### Screening crystals of three elements for a chosen density

The question in this part is which of 9 crystals of three elements has a density of 7.38 g/cm³, within 0.30 g/cm³, where the density is calculated for one candidate at a time with PET-OMat-S in UPET.

The mean atomic mass of every candidate is already known and is listed in the table below.

| candidate | structure | mean atomic mass (u) |
|---|---|---|
| CoPdSi2 | P4mm | 55.4 |
| La3MnBr3 | Pm-3m | 101.6 |
| Hf5CN4 | I4/m | 96.0 |
| ScGa3B3 | R3m | 40.9 |
| Al4SbP3 | P-43m | 40.3 |
| Na2AgN | P4/mmm | 42.0 |
| MgInNi2 | Heusler | 64.1 |
| Ni3Sn2Bi2 | Cm | 118.8 |
| CuPd2Sn | P-6m2 | 98.8 |

Among crystals of three elements, previous results suggest that when the mean atomic mass is higher, the density is mostly higher too, so this relation was used to select candidates.

Starting with Na2AgN, the density comes out as 2.90 g/cm³. This is too low, so the next candidate should have a higher mean atomic mass: Hf5CN4, with a mean atomic mass of 96.0 u, which gives 13.46 g/cm³. According to a straight line through the last two results, a mean atomic mass of about 64.9 u should meet the target. The closest of the remaining crystals is MgInNi2, with 64.1 u, which gives 7.24 g/cm³. This value is sufficiently close to the target, so this crystal is the one the search was aiming for.